Using PBE in Quantum ESPRESSO 7.5, I searched for the pressure at which the calculated mean nearest-neighbour distance of KI (rock salt) equals 3.342 Å to within 0.020 Å. Calculations can be carried out only at the following settings: 0, 2, 4, 6 and 8 GPa.

My first run used 8 GPa and gave a value of 3.207 Å. The value obtained so far was too low. Since pressure usually brings the atoms closer together, I chose 6 GPa as the next setting, which gave 3.261 Å.

The last step moved in the right direction but not far enough, so I went on to 4 GPa, which gave 3.330 Å. With this value inside the tolerance, I stopped the search after three runs in total.